## Ionisation energy among films that contain aluminium

Goal: among 8 films that contain aluminium, find one with an ionisation energy of 4.422 eV, within 0.100 eV. Ionisation energy is calculated one candidate at a time with PBEsol in GPAW.

Earlier calculations supply band gap for all candidates, listed below.

| candidate | crystal structure | film | band gap (eV) |
|---|---|---|---|
| AlBN2(11-20) | R3m | 8.5 Å | 2.4 |
| ScAlN2(10-10) | R-3m | 3.5 Å | 1.6 |
| Sc2Al3N5(001) | – | 10 Å, Sc at the surface | 0.3 |
| Al2AsP(11-20) | R3m | 13.8 Å | 0.8 |
| Al3In2N5(001) | – | 10 Å, In at the surface | 0.4 |
| NaLiAl2Se4(110) | C222_1 | 13.2 Å | 2.4 |
| Al2CS(11-20) | R3m | 5.2 Å | 0.0 |
| Al2InAs2P(010) | Cm | 4.1 Å | 1.8 |

Guide for the selection: in earlier results for films that contain aluminium, band gaps and ionisation energies mostly rise together.

The first crystal calculated is NaLiAl2Se4(110), with an ionisation energy of 5.498 eV.

This is too high, so a crystal with a smaller band gap comes next: ScAlN2(10-10), whose band gap is 1.6 eV. It gives 4.373 eV.

ScAlN2(10-10) meets the target with 4.373 eV, after two runs.